Finding the biaxial strain in the (0001) plane that gives Bi2Sb2Te3Se3 (R3m) a chosen mean nearest-neighbour distance

In this example we search for a value of the biaxial strain in the (0001) plane. At that value, the mean nearest-neighbour distance of Bi2Sb2Te3Se3 (R3m) should be 2.985 Å, give or take 0.001 Å. We use PBE+D4 in CP2K 2026.2 for every run. Keep in mind that only a few settings are available. They are -3, -2, -1 and 0 %.

Let us start with 0 %. The result is 2.994 Å.

The current value is too high. Here the physics helps, since stretching a crystal usually moves its atoms apart. The next setting is therefore -1 %. It gives 2.985 Å. That is what we wanted. The target of 2.985 Å is reached within the tolerance, and the search ends after two runs.